We calculate the volume per atom of 15 crystals that contain tin one after the other with PBEsol+D3(BJ) in SIESTA, until a value lies within 0.5 Å³ of 14.3 Å³.

Known values of mean atomic mass for all candidates:

| candidate | mean atomic mass (u) |
|---|---|
| SiSn5N8 (Pm) | 52.4 |
| CsLiSnN2 (P-4m2) | 57.3 |
| SnSiO4 (Cmmm) | 35.1 |
| SiSnC2 (P-4m2) | 42.7 |
| MgSnN2 (P3m1) | 42.8 |
| SnO2 (rutile) | 50.2 |
| ZnSnO3 (R-3) | 46.4 |
| Na4SnO3 (Cc) | 32.3 |
| Cu2ZnSnSe4 (I-4) | 78.4 |
| GeSnO4 (I4_1md) | 42.6 |
| ZnSnO2 (P2_1/m) | 54.0 |
| ZnSnN2 (R3m) | 53.0 |
| Li2CdSnS4 (I-42m) | 46.7 |
| SrSnO3 (Imma) | 50.9 |
| CdAu2SnS4 (I-42m) | 94.2 |

Among crystals that contain tin, a higher mean atomic mass has mostly gone with a larger volume per atom in earlier results, and the search uses this as a guide. We start with ZnSnN2: 13.5 Å³. The result falls short of the target. Moving to a higher mean atomic mass, we take CsLiSnN2 (57.3 u), which gives 18.7 Å³. The last two results, on a straight line, place the target near a mean atomic mass of 53.7 u. We take ZnSnO2, the closest of the rest at 54.0 u, and obtain 14.4 Å³. This value matches the target of 14.3 Å³ within the tolerance, so the search ends with this crystal.